The biaxial strain in the (10-10) plane is adjusted until the in-plane stress of Ti5Al2C3 (R-3m) lies within 0.300 GPa of 3.047 GPa. Each run uses PET-MAD-S 1.6 as implemented in UPET 0.3.1. The calculations are available only at the following settings: -1, -0.5, +0.5 and +1 %.

At +0.5 %, the result is 1.573 GPa.

The last result was too low. The correction follows from the fact that more stretching needs more tensile stress. The next run was made at +1 %. This gave 3.211 GPa.

The result meets the target of 3.047 GPa within the tolerance. No further run is needed, and the search ends after two runs.